Which of 14 crystals of space group R3 has a formation energy of -3.4710 eV/atom, within 0.1000 eV/atom? The formation energy is calculated for one candidate at a time with optB88-vdW in SIESTA.

From earlier calculations, the candidates have the following volumes per atom.

| candidate | volume per atom (Å³) |
|---|---|
| Ni2Bi2Se3S3 | 23.17 |
| Zn6Se5S | 23.41 |
| Ni2P2Se3S3 | 20.50 |
| Cd2AsPSe6 | 25.45 |
| La2ScInO6 | 14.11 |
| ScIn3O6 | 13.03 |
| La3ScO6 | 15.86 |
| Pd4Bi4Te3Se | 25.96 |
| MgZn5O6 | 12.28 |
| ScGaIn2O6 | 12.12 |
| V2AgSbO6 | 12.93 |
| Sc3GaO6 | 11.39 |
| Mg6Se5S | 26.41 |
| Pd4Bi4TeSe3 | 24.70 |

In earlier results for crystals of space group R3, those with a larger volume per atom mostly showed a higher formation energy. Candidates are chosen with this in mind.

Starting with Pd4Bi4TeSe3, the result is -0.3128 eV/atom. Too high, so the search turns to a smaller volume per atom, choosing ScGaIn2O6 (12.12 Å³), which gives -2.4379 eV/atom. To lower the result, Sc3GaO6, with a smaller volume per atom of 11.39 Å³, is calculated next: -3.5373 eV/atom. The search ends here, as this crystal fulfils the requirement.